This brief records a search among 9 crystals of space group P-43m for a maximum zone-centre phonon frequency without LO shift of 406 cm⁻¹ (tolerance 10 cm⁻¹). Each candidate is calculated in turn with VASP 6.6.1 at the PBEsol level. Previous calculations give the following volumes per atom for the candidates.

```
candidate  volume per atom (Å³)
CdSn3Te4                   42.0
Mg3CdSe4                   26.6
Al4Sb3P                    26.9
Mg3Sb2P4                   25.3
In4Sb3As                   33.0
Si3Ge5                     21.6
In3BP4                     21.2
Hg4Se3S                    28.1
Zn3CdO4                    12.8
```

Previous calculations on crystals of space group P-43m show that a lower maximum zone-centre phonon frequency without LO shift is mostly found together with a larger volume per atom. The next candidate is chosen with this in mind.

The search starts with Mg3CdSe4, and the result is 298 cm⁻¹. Being too low, the last result points to a smaller volume per atom. In3BP4, with 21.2 Å³, is calculated next and gives 543 cm⁻¹. A linear estimate places the target at a volume per atom of about 24.2 Å³. The closest remaining choice, Mg3Sb2P4 with 25.3 Å³, returns 310 cm⁻¹. The straight line through the two most recent results reaches the target near a volume per atom of 23.6 Å³. Si3Ge5, with 21.6 Å³, is the closest candidate left. Its result is 400 cm⁻¹. After four runs, Si3Ge5 is found to meet the target of 406 cm⁻¹, with 400 cm⁻¹.